## Which of the crystals of space group P4/mmm that contain zirconium meets the volume per atom requirement

The task is to find which of 12 crystals of space group P4/mmm that contain zirconium has a volume per atom of 34.3 Å³, within 0.8 Å³. We calculate the volume per atom one candidate at a time with PBE in VASP 6.6.1. We have the mean atomic mass for all candidates in advance, as listed here.

| candidate | mean atomic mass (u) |
|---|---|
| MgZr2N2 | 46.95 |
| ZrTi2B3 | 36.56 |
| ZrTaS3 | 73.67 |
| Ba2ZrO3 | 68.98 |
| CaZr2N3 | 44.09 |
| Zr2H3 | 37.09 |
| ZrAg4Se3 | 94.95 |
| ZrOsP3 | 74.88 |
| ZrPb2O3 | 92.27 |
| La2Zr2O | 95.25 |
| Ca3Zr | 52.86 |
| ZrRuN2 | 55.08 |

Among crystals of space group P4/mmm that contain zirconium, those with a higher mean atomic mass mostly have a larger volume per atom, according to earlier results. We use this to choose the next candidate.

First, ZrTaS3 yields 21.0 Å³. Below target. Next comes La2Zr2O, with a higher mean atomic mass (95.25 u), and the result is 33.6 Å³. This crystal meets the target of 34.3 Å³, so the search ends after two runs.